Which of 12 aluminium-doped crystals has a substitution energy of −4.46 eV, to within 0.08 eV? To answer this, the substitution energy is calculated for one candidate at a time, with PBEsol in VASP.

Previous calculations provide the change in volume per atom of each candidate, and the table below gathers them together.

```
candidate  crystal structure                                                                defect  change in volume (%)
PdIrGe                P4/nmm                                            Al-doped, cell of 24 atoms                  −0.1
Si7Sn                   P3m1                                            Al-doped, cell of 32 atoms                  −1.2
GaW3                   Pm-3n                                            Al-doped, cell of 32 atoms                   0.1
SiPbC2                  P3m1                                            Al-doped, cell of 36 atoms                   0.6
Nb2Cd3P4               P-43m                                            Al-doped, cell of 36 atoms                  −1.0
PdGe                    Pnma                                            Al-doped, cell of 32 atoms                  −0.3
MgHgS2                   R3m  Al-doped, +1.5% biaxial strain in the (0001) plane, cell of 28 atoms                  −0.8
Si2GeSnO8                 P1                                            Al-doped, cell of 24 atoms                   4.0
IrRuO4               P-42_1m                                            Al-doped, cell of 24 atoms                  −1.4
GaAgTe2                I-42d                                            Al-doped, cell of 32 atoms                   0.0
ScTaFe2              Heusler                                            Al-doped, cell of 32 atoms                   1.5
Pd6Si2Ge               P-62m                                            Al-doped, cell of 27 atoms                   0.4
```

Among aluminium-doped crystals, a larger change in volume per atom has mostly gone together with a higher substitution energy in earlier results, and this is used to choose among the candidates.

1. First, Al-doped MgHgS2 is calculated, giving −1.47 eV.
2. Since the value exceeds the target, the next candidate should have a smaller change in volume per atom. This is Al-doped IrRuO4, at −1.4 %, which yields −4.51 eV.

The result fits the target, so this is the crystal in question. In all, two runs were made.